Here is a search problem. Which of these 11 crystals that contain tin has a minimum direct gap of 1.4 eV to within 0.1 eV? We answer it with VASP at the rSCAN level, one candidate after another. Before these calculations, the crystal structures had been relaxed with PBEsol.

To guide the choice, we use the mean atomic mass, which is known for all candidates:

```
candidate,mean atomic mass (u)
SnO2 (fluorite),50
Si3Sn (P-4m2),51
BaZrTiSnO6 (F-43m),49
CsSnIBr2 (Amm2),108
Tl2SnPbI6 (P4/mmm),150
TiSnO4 (Pmn2_1),38
Cd2Sn2SeS3 (Pm),80
SnPb6Te7 (R-3),161
SnO2 (I4_1/amd),50
Sr2SnPbO6 (P4/mmm),60
HfTiSn2O6 (P4/mmm),56
```

To choose the next candidate, we use a trend from earlier results for crystals that contain tin: where the mean atomic mass is higher, the minimum direct gap is mostly smaller.

The first candidate is Tl2SnPbI6. Its minimum direct gap comes out as 0.7 eV. Since the result is too low, Cd2Sn2SeS3 comes next. Its mean atomic mass of 80 u is lower. The calculation gives 0.4 eV. The value for Cd2Sn2SeS3 went the wrong way. This shows that the mean atomic mass is only a rough guide. Being below the target, the result points to a lower mean atomic mass. For TiSnO4 (mean atomic mass 38 u), the calculation gave 2.3 eV. Since the result exceeds the target, the next candidate has a higher mean atomic mass. This is Sr2SnPbO6 (60 u), which gives 1.1 eV. Drawing a straight line through the last two points, we expect the target near a mean atomic mass of 54 u. The closest candidate left is HfTiSn2O6, at 56 u. Its result is 1.4 eV. The result is close enough, so the search can stop here with this crystal.